Among 9 crystals of space group C2, one with an effective electron mass of 0.08 mₑ (tolerance 0.01 mₑ) is sought. Each candidate is calculated in turn at the PBEsol level in VASP 6.6.1.

Values of minimum direct gap for each candidate, from earlier calculations, are listed below.

```json
[
  {"candidate": "CaZn2O3", "minimum direct gap (eV)": 1.648},
  {"candidate": "Al2Cu2TeS3", "minimum direct gap (eV)": 1.157},
  {"candidate": "ZnAu2SiSe2S2", "minimum direct gap (eV)": 0.795},
  {"candidate": "Ti3GeO8", "minimum direct gap (eV)": 3.557},
  {"candidate": "ZnGe3O7", "minimum direct gap (eV)": 2.199},
  {"candidate": "Cs2Ag2SiGeO6", "minimum direct gap (eV)": 1.631},
  {"candidate": "SiSnSe4", "minimum direct gap (eV)": 0.951},
  {"candidate": "ZnCu2SiSe2S2", "minimum direct gap (eV)": 0.824},
  {"candidate": "Ga3In2N5", "minimum direct gap (eV)": 0.641}
]
```

Earlier results for crystals of space group C2 show that those with a larger minimum direct gap mostly have a larger effective electron mass. This guides the choice of candidates.

SiSnSe4 is calculated first and gives 0.37 mₑ. Too high. Moving to a smaller minimum direct gap, the next run is Ga3In2N5 (minimum direct gap 0.641 eV), with a result of 0.08 mₑ. The crystal therefore matches the target, and no further candidates are needed.